# Finding the pressure that gives CuSbSO (R3m) a chosen lattice parameter c

The question here is at which pressure the lattice parameter c of CuSbSO (R3m) reaches 16.139 Å, to within 0.050 Å. We answer it with PBE calculations in VASP. Only a fixed set of settings is available for the runs, namely 0, 2, 4 and 8 GPa.

We begin at 2 GPa and obtain 15.804 Å.

The result so far is too low. Since pressure usually shortens the lattice parameters, the next setting should lie on the side that corrects this, so we ran 0 GPa, which gave 16.116 Å. This result meets the target within the tolerance, so we stopped the search at this point.